Tuning the volume per atom of NaLaHfSnO6 (I-4) by strain along [110] under uniaxial stress

At which strain along [110] under uniaxial stress does NaLaHfSnO6 (I-4) have a volume per atom of 13.08 Å³, within 0.01 Å³? We answer this question with PBEsol calculations in VASP. Only the settings -1.6, -0.8, 0, +0.8 and +1.6 % are open to us for calculations.

At 0 %, our first run yields 12.97 Å³.

The current value is too low, and stretching a crystal usually gives it more volume. The next setting is therefore +1.6 %. It returns 13.09 Å³.

Since the value is within the tolerance, the search ends.